Here we search for the biaxial strain in the (001) plane that gives AlP (zinc blende) an isotopically pure lattice thermal conductivity at 300 K of 85.8 W/(m K), with a tolerance of 0.3 W/(m K), by running PBEsol calculations in ABINIT 10.8.3. Runs are available at -1.5, 0, +1.5 and +3 % and at no other settings.

The first run, at 0 %, gives 87.8 W/(m K).

Since the value is too high and one run gives no direction, we probe at +1.5 %. This gives 85.7 W/(m K). This lies within the tolerance, so we are done.